## Exercise: setting the mean nearest-neighbour distance of PtSnSe2S2 (single layer) by changing the biaxial strain in its plane

We want to know at which biaxial strain in its plane the mean nearest-neighbour distance of PtSnSe2S2 (single layer) comes to 2.543 Å, allowing 0.002 Å either way. PBE calculations in CP2K will tell us. The settings you can choose from are 0, +1.5, +3 and +4.5 %, and nothing in between can be run.

The calculation at 0 % comes out at 2.500 Å. So far the value is too low. Since stretching a crystal usually moves its atoms apart, the next run uses +1.5 %, which gives 2.513 Å. From a straight line through the last two points, the target should lie near +5.0 %. The closest setting we can use is +4.5 %, and there the result is 2.542 Å. This lies within the tolerance of the target, so no further runs are needed.